A crystal with an elastic constant C11 of 288.16 GPa, within 7.00 GPa, was searched for among 12 crystals that contain ruthenium. To this end, the elastic constant C11 was computed with MACE 0.3.16, using MACE-MPA-0, for one candidate at a time. The mean nearest-neighbour distance of each candidate, as known from earlier calculations, is listed in the following table.

```
candidate	mean nearest-neighbour distance (Å)
Ta5Nb2Ru7 (P4/mmm)	2.727
KBa3Ru2O9 (P6_3/mmc)	2.169
Ru4GeSn (P-6m2)	2.563
VCoRuSi6 (I4mm)	2.392
Sr2LaRuO6 (R-3)	2.137
AlNiRuMo (P4mm)	2.560
GdRu3Si2 (P6/mmm)	2.557
CuRu5 (P-6m2)	2.645
TaRuPb2O6 (P4/mmm)	2.145
Ni2Pt2RuSi4 (P3m1)	2.359
Ta2FeRu (P4/mmm)	2.675
TaAlCoRu (P4mm)	2.611
```

Among crystals that contain ruthenium, a larger mean nearest-neighbour distance has been found in earlier results to go mostly with a higher elastic constant C11, and the selection was guided accordingly.

Initially, GdRu3Si2 was calculated, and its elastic constant C11 was found to be 244.72 GPa. The value being below the target, the next candidate was CuRu5, which has a larger mean nearest-neighbour distance (2.645 Å). It gave 529.83 GPa. A straight line through the last two results put the target at a mean nearest-neighbour distance of about 2.570 Å. Of the candidates left, Ru4GeSn came nearest, at 2.563 Å, and gave 265.70 GPa. Since the value fell short of the target, TaAlCoRu, with a larger mean nearest-neighbour distance of 2.611 Å, was calculated next, yielding 348.13 GPa. The search did not yield the wanted crystal. According to the rule followed and the results collected, its mean nearest-neighbour distance should lie between 2.563 Å and 2.611 Å. No candidate that remains untried has a mean nearest-neighbour distance in this interval. The closest result was obtained for Ru4GeSn, for which 265.70 GPa was computed.